The question is which of 8 crystals of space group Pnnm has a minimum optical phonon frequency of 34.71 cm⁻¹, within 5.00 cm⁻¹. We calculate the minimum optical phonon frequency one candidate at a time, with r2SCAN in VASP. Before choosing, we list the mean nearest-neighbour distance of each candidate, which earlier calculations have already provided.

```
candidate  mean nearest-neighbour distance (Å)
FeTe2                                     2.55
OsP2                                      2.28
NiSb2                                     2.54
CaBr2                                     2.90
FeSe2                                     2.36
FeS2                                      2.21
MgCl2                                     2.48
PtO2                                      2.01
```

For crystals of space group Pnnm, earlier results suggest that where the mean nearest-neighbour distance is larger, the minimum optical phonon frequency is mostly lower. That points us toward the next candidate.

We start with PtO2, which gives 175.86 cm⁻¹. Since the value is too high, we pick a candidate with a larger mean nearest-neighbour distance. That is NiSb2, at 2.54 Å, which yields 87.38 cm⁻¹. If we draw a straight line through the last two results, the target falls at a mean nearest-neighbour distance of roughly 2.86 Å. The closest candidate left is CaBr2, at 2.90 Å, which yields 34.67 cm⁻¹. This crystal satisfies the requirement, and we can stop after three runs.